### Locating a prescribed elastic constant C33 within a set of crystals that contain aluminium

The search covers 14 crystals that contain aluminium. The target is an elastic constant C33 of 168.18 GPa with a tolerance of 10.00 GPa, and each candidate is calculated singly with PET-MAD-S 1.6 in UPET.

For each candidate, earlier calculations provide the formation energy. They are summarised below.

```
candidate          formation energy (eV/atom)
Th3Al2 (P4/mbm)                         -0.32
AlGa3In4N8 (P-4)                        -0.47
LaAlInN3 (P3m1)                         -0.71
AlGaIn2N4 (P3m1)                        -0.54
ScAl2Ga3N6 (P3m1)                       -1.17
TiAl6W (P4/mmm)                         -0.33
Ti3VAl2N2 (P3m1)                        -1.20
AlAuTe2 (R-3m)                          -0.18
Al2CuRh (P3m1)                          -0.23
TiTaAlRh (P4mm)                         -0.45
ScAlGaN3 (I4mm)                         -1.23
AlGa4N5 (R-3m)                          -0.46
AlGa2PN2 (P3m1)                         -0.65
Al3Ga4As4N3 (R3m)                       -0.35
```

For crystals that contain aluminium, the elastic constant C33 has mostly decreased as the formation energy increased in earlier results. The choice of the next candidate follows this pattern. The calculation begins with ScAl2Ga3N6 and yields 342.74 GPa. Since the result is too high, a candidate with a higher formation energy is chosen. LaAlInN3 has a formation energy of -0.71 eV/atom and gives 337.37 GPa. Too high a value calls for a higher formation energy. The candidate Al2CuRh, with -0.23 eV/atom, is calculated next and gives 264.91 GPa. The target lies below this value. The next crystal should have a higher formation energy, and AlAuTe2, at -0.18 eV/atom, is chosen. Its result is 95.65 GPa. The search ends without a match. The results so far and the rule that guided the search put the formation energy of the wanted crystal between -0.23 eV/atom and -0.18 eV/atom. None of the untried candidates falls in that range. The closest result was that of AlAuTe2, at 95.65 GPa.